# Finding the thickness of a film with (100) faces at which AlNi (C2/m) reaches a given density of states near the Fermi level

The aim was to find the thickness of a film with (100) faces at which the density of states near the Fermi level of AlNi (C2/m) reached 0.563 states/eV per atom, within 0.004 states/eV per atom. Calculations with vdW-DF-C09 in SIESTA were used to answer this. These calculations started from structures that had already been relaxed with r2SCAN. Calculations could be carried out only at 5.3, 10.7, 16 and 21.4 Å.

Starting at 10.7 Å, the calculated value was 0.593 states/eV per atom. Being too high, the first result alone did not indicate which way to move. A second run at 16 Å gave 0.575 states/eV per atom. The last step had gone the right way but not far enough, so the next run was made at 21.4 Å, further on. It gave 0.565 states/eV per atom. This was within the tolerance of the target, and the search ended after three runs.